Search over biaxial strain in the (0001) plane for a target in-plane stress in Pd4Se3S5 (R3)

At which biaxial strain in the (0001) plane does the in-plane stress of Pd4Se3S5 (R3) come to −0.90 GPa, within 0.20 GPa? PBE calculations in CP2K were used to find out. Runs were restricted to -1.6, -0.8, +0.8 and +1.6 %.

The first run, at +1.6 %, gave 1.82 GPa. Because more stretching needs more tensile stress, and because the value so far was too high, the search continued with +0.8 %. This run gave 0.93 GPa. A linear estimate from the last two results put the target at about −0.84 %. The run was made at −0.8 %, the closest setting, and gave −0.96 GPa. The result met the target of −0.90 GPa within the tolerance, so no further runs were made.